For PdPtSi2 (P2_1/m), the question was which biaxial strain in the (010) plane would bring the volume per atom to 14.593 Å³, within 0.020 Å³. Runs with PBEsol in the unnamed plane-wave code were made to settle it. The available settings were -3, -2, -1 and 0 %, and no calculations were made between or beyond them.

Starting at 0 %, we found 14.719 Å³. Given a value that was too high, and given that stretching a crystal usually gives it more volume, the search moved to -2 %. The calculation returned 14.485 Å³. The linear estimate from the last two runs was about -1.1 %. The closest setting available was -1 %, and it gave 14.607 Å³. This was within the tolerance of the target, and the search ended after three runs.